# Finding the pressure for a target lattice parameter c in MgZn2SeS2 (P3m1)

At which pressure does the lattice parameter c of MgZn2SeS2 (P3m1) come to 9.5643 Å, within 0.0080 Å? This is answered with calculations in SIESTA 5.4.2, using PBEsol. The available settings are limited to 0, 1, 2, 3 and 4 GPa.

The first setting tried is 0 GPa. The calculation gives 9.6287 Å. The last value was too high. It is known that pressure usually shortens the lattice parameters. We therefore try 2 GPa. With this setting the result is 9.5456 Å. The results at 0 GPa and 2 GPa bracket the target. So 1 GPa, between these two, is tried next. It gives 9.5843 Å. Between 1 GPa and 2 GPa the result passes the target of 9.5643 Å. Neither of these neighbouring settings lands within the tolerance. There is no further setting between them. The closest is 2 GPa, giving 9.5456 Å. Linear interpolation places the target at about 1.5 GPa.